Which of 12 crystals that contain potassium has a formation energy of −2.097 eV/atom, within 0.070 eV/atom? The formation energy is calculated with r2SCAN in VASP, one candidate at a time.

The table below lists the volume per atom of every candidate, taken from earlier calculations.

| candidate | structure | volume per atom (Å³) |
|---|---|---|
| K2PbClF6 | Fm-3m | 21.32 |
| K2PdCl4 | P4/mmm | 29.11 |
| Rb2KBi | F-43m | 43.32 |
| KTaO2 | P6_3/mmc | 12.60 |
| KPb3 | R-3m | 33.80 |
| RbKS3 | Cmc2_1 | 28.76 |
| K2TaAgS4 | Fddd | 28.06 |
| K2SnBiAsS6 | P3 | 27.12 |
| KPbBr3 | cubic perovskite | 41.48 |
| K2WBr3Cl3 | Fmm2 | 28.67 |
| RbK3Sn2I12 | P1 | 43.20 |
| K2TeBrF6 | Fm-3m | 23.61 |

Earlier results for crystals that contain potassium show that those with a larger volume per atom mostly have a higher formation energy. This guides the choice of candidates.

For K2SnBiAsS6, the first candidate, the formation energy comes out at −0.740 eV/atom. To bring the value down, KTaO2 is chosen for its smaller volume per atom of 12.60 Å³. It yields −2.313 eV/atom. Too low. Next is K2PbClF6, whose volume per atom is larger at 21.32 Å³. Result: −2.056 eV/atom. This crystal meets the target of −2.097 eV/atom, and the search stops here.